This search uses PBEsol in Quantum ESPRESSO to find the biaxial strain in the (0001) plane at which MgGeN2 (R-3m) reaches a Young's modulus of 327.68 GPa within 6.00 GPa. Keep in mind that the search is limited to the settings -1.5, 0, +1.5 and +3 %, because runs can only be carried out at these.

A first run at 0 % returns 363.62 GPa. We are above the target. To learn which way to go, we need a second run, and at -1.5 % it gives 401.61 GPa. Assuming the result changes linearly through the last two runs, the target lies at about +1.4 %. Using the nearest possible setting, +1.5 %, we obtain 325.75 GPa. The value is within the tolerance, which completes the search after three runs.